Task: find the biaxial strain in the (0001) plane that brings the band gap of Na3LiICl3 (R3m) to 2.81 eV (tolerance 0.01 eV). Method: PBEsol, program: Quantum ESPRESSO. The calculations are restricted to the settings -1, 0, +1 and +2 %.

The search begins at 0 %, where the value is 2.74 eV.
Since the value is below the target and one run gives no direction, the next run is at +1 %. The result is 2.81 eV.
With 2.81 eV at +1 %, the condition is fulfilled after two runs.